We determine the biaxial strain in the (001) plane at which the density of RuS2 (Pa-3) reaches 6.14 g/cm³ to within 0.02 g/cm³, using r2SCAN calculations in VASP 6.6.1. The settings considered here are limited to -1.5, -0.75, 0, +0.75 and +1.5 %.

An initial run at +1.5 % yields 5.99 g/cm³.

The result to date is too low. It is established that stretching a crystal usually lowers its density, so the search continues with 0 %, for which a value of 6.15 g/cm³ is obtained. The result agrees with 6.14 g/cm³ to within the tolerance, so the search ends here, after two runs in total.